Picking a crystal from crystals of space group Cmmm to match a set density of states near the Fermi level

I search 10 crystals of space group Cmmm for a density of states near the Fermi level of 1.07 states/eV per atom, allowing 0.03 states/eV per atom. One candidate at a time, I compute the density of states near the Fermi level with LDA in GPAW 26.7.0. The geometries come from a prior relaxation with PBE+D3(BJ).

I use the known mean atomic mass of the candidates, given in the following table.

```
candidate	mean atomic mass (u)
SiPbN2F2	50.2
OsI2Br2	120.8
OsI2F2	96.4
OsI2Cl2	103.0
AlAuH4	38.0
GaAuBr4	97.7
GaAuH4	45.1
ScAuH4	41.0
InAuH4	52.6
TiSiN2F2	23.7
```

In earlier results for crystals of space group Cmmm, the density of states near the Fermi level is mostly higher when the mean atomic mass is higher. This tells me which candidate to try. I start with SiPbN2F2, whose density of states near the Fermi level comes out as 0.40 states/eV per atom. To bring the value up I need a higher mean atomic mass, so I calculate OsI2Cl2 (103.0 u) and find 0.88 states/eV per atom. Too low. I move to a higher mean atomic mass and choose OsI2Br2 (120.8 u), which gives 1.05 states/eV per atom. The result is within the tolerance, so this is the crystal I wanted.